The question here is at which thickness of a film with (101) faces the density of states near the Fermi level of Hf2Ge (I4/mcm) reaches 0.966 states/eV per atom, within 0.020 states/eV per atom. We'll answer it with PBEsol calculations in VASP 6.6.1. The runs are limited to 4.1, 6.1, 8.2 and 10.2 Å, with nothing in between.

The first run, at 4.1 Å, gives 1.133 states/eV per atom.

Too high on the first try, and that was at the end of the range, so there is nothing further in that direction. We go to 6.1 Å, which comes out at 0.953 states/eV per atom. That lands inside the tolerance around the target of 0.966 states/eV per atom, so we stop.